Among 13 crystals of four elements, we look for a minimum direct gap of 0.79 eV, within 0.07 eV. The minimum direct gap of each candidate is calculated in turn, with LDA in GPAW. Before these calculations, the structures had been relaxed with r2SCAN, which is not the method used for the values here. Here are the candidates together with their known mean atomic mass.

| candidate | structure | mean atomic mass (u) |
|---|---|---|
| AlGaIn2O6 | Cm | 42.23 |
| ZrTiPb2O6 | Pmm2 | 64.95 |
| YSc4In3N8 | Pm | 45.33 |
| BaSn2PbO6 | Pmm2 | 67.79 |
| ZnCd5SeS5 | P2 | 72.23 |
| Mg5Hg3SeS7 | P3m1 | 64.17 |
| Si6Ge3Sn3N16 | P1 | 34.52 |
| Li2SnTeO6 | R3 | 35.62 |
| ZrIn2PbO6 | R32 | 62.41 |
| Mg2GeSnS6 | R3 | 43.23 |
| YNbNi2Sn2 | R3m | 89.44 |
| LuAlGa2O6 | R3 | 43.74 |
| BeAg2GeS4 | I-4 | 53.20 |

We can use what is known about crystals of four elements. In earlier results, those with a higher mean atomic mass mostly had a smaller minimum direct gap, and we choose the next candidate accordingly. For Li2SnTeO6, our first candidate, the calculation gives 2.14 eV. Too high. We therefore choose ZrIn2PbO6, with a higher mean atomic mass of 62.41 u, and obtain 2.10 eV. To bring the result down, we pick a crystal with a higher mean atomic mass, namely YNbNi2Sn2 at 89.44 u. The calculation gives 0.81 eV. This result agrees with 0.79 eV within the tolerance, and the search ends with this crystal after three runs.